# Search among crystals that contain tellurium for a target effective electron mass

Among 13 crystals that contain tellurium, one with an effective electron mass of 0.10 mₑ ± 0.01 mₑ is to be found. PBEsol calculations in SIESTA are made for one candidate at a time. Values of minimum direct gap, known for each candidate from previous calculations, are summarised in the following table.

```
candidate,minimum direct gap (eV)
SrAg2Te2 (P-3m1),0.973
Zn3TeS2 (I-4m2),1.258
MgTe (wurtzite),2.452
Mg6Te3SeS2 (Cm),2.101
Mg4Hg2Te4SeS (C2),1.127
Mg2ZnCd2Te5 (R3m),1.217
Mg5Te4Se (I-4),2.350
Cd4TeSe2S (Pm),0.504
BaTe (rock salt),2.308
Al3CuAs2Te2 (P-4m2),0.849
Zn4Hg2Te4SeS (C2),0.335
Zn4TeSeS2 (P-4m2),1.061
Cd5Te4Se (I-4),0.680
```

The candidates were chosen with the help of a trend seen in earlier results for crystals that contain tellurium: where the minimum direct gap is larger, the effective electron mass is mostly larger as well.

The search is started with BaTe. Its effective electron mass is found to be 0.31 mₑ.

Since the value is too high, a smaller minimum direct gap is looked for. Cd5Te4Se (0.680 eV) is chosen and gives 0.06 mₑ.

Following a straight line through the last two results, a minimum direct gap of about 0.940 eV should fit. SrAg2Te2, with 0.973 eV, is the nearest remaining and gives 0.10 mₑ.

The target of 0.10 mₑ is met within the tolerance, so this crystal is the one that was looked for.